The question addressed here is at which share of Ga replaced by In the lattice parameter b of AlGa (Pm) reaches 3.0785 Å, within 0.0100 Å, and calculations with the unnamed code at the PBEsol level are used to answer it. In practice this question can only be addressed at 0, 25, 75 and 100 %, since these are the only settings at which runs are possible.

A calculation at 0 % provides the starting value of 2.8821 Å. A value that is too low at the very end of the range leaves only the settings on one side to be tried, and the search accordingly moved to 75 %, where the result was 3.0549 Å. Continuing in the same direction, the next run at 100 % returns 3.1054 Å. The search ended without a suitable setting. The target of 3.0785 Å lies between the results for 75 % and 100 %, which are neighbours among the available settings, but neither falls within the tolerance. The closer of the two is 75 %, with 3.0549 Å, and a straight line between the two results reaches the target at about 87 %.